We seek the pressure at which Sr2ZrHfO6 (P4/mmm) has a lattice parameter a of 4.070 Å, within 0.003 Å. The answer comes from PET-MAD-S 1.6 calculations in UPET 0.3.1. We can compute results at 0, 2, 4, 6 and 8 GPa, and at no other setting.

The first run, at 0 GPa, gives 4.130 Å. The current result is too high. Because pressure usually shortens the lattice parameters, the search turned to 2 GPa, which gave 4.113 Å.

This moved toward the target, but not far enough. We go further, to 4 GPa. The result is 4.097 Å. The last two runs suggest, on a straight line, about 7.4 GPa. So the next run is at 8 GPa, the nearest setting. It gives 4.069 Å. The result lies within the tolerance. No further runs are needed.